Searching crystals that contain lithium for a target formation energy

Which of 12 crystals that contain lithium has a formation energy of -1.0953 eV/atom, within 0.0800 eV/atom? We calculate the formation energy candidate by candidate with r2SCAN in VASP. We take the mean nearest-neighbour distance of each candidate from earlier calculations and collect it in the table below.

```
candidate      structure  mean nearest-neighbour distance (Å)
Li4SeS              R-3m                                 2.50
LiF            rock salt                                 1.99
LiInS2          I4_1/amd                                 2.57
Li2CrSe2           P-4m2                                 2.55
Li6VBr4Cl4        I4/mmm                                 2.57
K2LiF6             P-62m                                 2.20
LiGaNiCl6          P-31c                                 2.40
CaLi2        cubic Laves                                 3.30
Li2NbSe2           P-4m2                                 2.57
LiHf2FeO6           Amm2                                 1.95
CsRbLiInCl6          R3m                                 2.75
LiInO2          I4_1/amd                                 2.17
```

Earlier results for crystals that contain lithium show that those with a larger mean nearest-neighbour distance mostly have a higher formation energy. This guides the choice of the next candidate.

The first candidate is LiGaNiCl6, and its formation energy comes out as -1.2844 eV/atom. Too low. Next comes Li4SeS, with a larger mean nearest-neighbour distance of 2.50 Å. We obtain -1.4682 eV/atom. The result for Li4SeS moves away from the target, against the rule of thumb. The mean nearest-neighbour distance is not all that counts. We continue the search. Since the result is too low, we go to a larger mean nearest-neighbour distance: LiInS2, at 2.57 Å, gives -1.0672 eV/atom. The calculation for LiInS2 gives -1.0672 eV/atom, which lies within the tolerance. The search ends after three runs.